**Finding the biaxial strain in the (0001) plane at which AlBN2 (P3m1) reaches a given volume per atom**

The problem is to find the biaxial strain in the (0001) plane at which the volume per atom of AlBN2 (P3m1) reaches 8.08 Å³, within 0.01 Å³. Calculations with LDA in ABINIT 10.8.3 are used to answer it. Only the settings -0.75, 0, +0.75 and +1.5 % may be used for runs. Intermediate values are not accessible.

We begin at +1.5 %, which yields 8.18 Å³.

As the value found so far is too high and stretching a crystal usually gives it more volume, the search continues with +0.75 %. The result at this setting is 8.08 Å³. The result therefore meets the target within the tolerance. In total, two runs were needed.